Runs with PET-MAD-S 1.6 in UPET are used to determine the biaxial strain in the (001) plane at which YPd3Ge (P4mm) has a mean nearest-neighbour distance of 2.5199 Å, within 0.0005 Å. Runs can be carried out at 0, +1, +2 and +3 %, and nowhere in between.

The initial calculation, at 0 %, returns 2.5175 Å.

At this stage the result is too low. It is known that stretching a crystal usually moves its atoms apart, so the search moved to +1 %, which gave 2.5202 Å.

That is close enough to the target of 2.5199 Å, and the search stops after two runs.